**Which of the crystals that contain aluminium has the wanted elastic constant C13?**

Which of 13 crystals that contain aluminium has an elastic constant C13 of 96.6 GPa, within 3.0 GPa? The elastic constant C13 is calculated with SevenNet-0+D3(BJ) in SevenNet 0.13.0, one candidate at a time.

Known from earlier calculations, the volume per atom of each candidate is given in the following table.

| candidate | structure | volume per atom (Å³) |
|---|---|---|
| AlN | wurtzite | 10.4 |
| AlGaIn2S6 | P-6m2 | 20.9 |
| La2LuAlO6 | R-3 | 12.7 |
| AlIn3O6 | R3 | 11.8 |
| ScAlInN3 | P3m1 | 10.8 |
| Al2SbAs | P-4m2 | 25.6 |
| Al4GaSb2P3 | R3m | 23.2 |
| AlGa3In2Sb6 | P3m1 | 30.8 |
| Al2GaInSe6 | R3 | 21.9 |
| Ba2TaAlO6 | P4/mmm | 13.0 |
| YScAl2O6 | P-3m1 | 11.1 |
| AlGa4P5 | R3m | 20.2 |
| AlIn6Sb7 | R3 | 34.2 |

Among crystals that contain aluminium, earlier results show that a larger volume per atom mostly goes with a lower elastic constant C13. We use this to choose the next candidate. As a first candidate, AlIn3O6 gives 109.0 GPa. The result is too high, so the search moves to a larger volume per atom. For Ba2TaAlO6, with 13.0 Å³, the value is 97.6 GPa. Here the search ends, since this is the crystal we wanted.